We look for the pressure at which the density of Al2Ru (I4/mmm) reaches 6.503 g/cm³, within 0.020 g/cm³, and answer this with PBE calculations in ABINIT 10.8.3. At present the workflow accepts just the settings 0, 4, 8 and 12 GPa.

The first result is 6.118 g/cm³, at 0 GPa. The current value is too low, and pressure raises the density. The next run therefore uses 8 GPa and returns 6.389 g/cm³. A linear estimate from the last two runs puts the target near 11.4 GPa. We run the nearest available setting, 12 GPa, and get 6.511 g/cm³. This lies within the tolerance, and the search closes after three runs.